# Screening crystals of space group C2/m that contain oxygen for a target density

The goal was to identify which of 12 crystals of space group C2/m that contain oxygen has a density of 4.471 g/cm³ to within 0.200 g/cm³. For this purpose, the density was calculated with PBEsol in SIESTA, one candidate after another. For all candidates, the mean atomic mass is available in advance and is summarized below.

```
candidate   mean atomic mass (u)
ScAlCu2O4                   32.9
LaAlAu2O4                   78.0
AlInO3                      38.0
MgGeO3                      29.0
Mg2ZnO3                     27.0
LaInAu2O4                   89.0
FeRuBi2O6                   67.1
LaGaAu2O4                   83.3
ZrHf2VO8                    52.3
NaLi2Rh3O6                  36.8
BaSrO4                      48.2
Ga2O3                       37.5
```

The choice of candidates was guided by earlier results for crystals of space group C2/m that contain oxygen, in which a higher mean atomic mass mostly goes together with a higher density.

The initial calculation, for LaGaAu2O4, gives 8.899 g/cm³. The value exceeds the target, and we therefore selected ScAlCu2O4, whose mean atomic mass of 32.9 u is lower. Its calculation gives 4.841 g/cm³. Going by a linear estimate through the last two results, the target lies at a mean atomic mass near 28.3 u. Among the remaining crystals, MgGeO3 is closest with 29.0 u, and it gives 4.345 g/cm³. With agreement within the tolerance, this crystal is the one sought, found after three runs.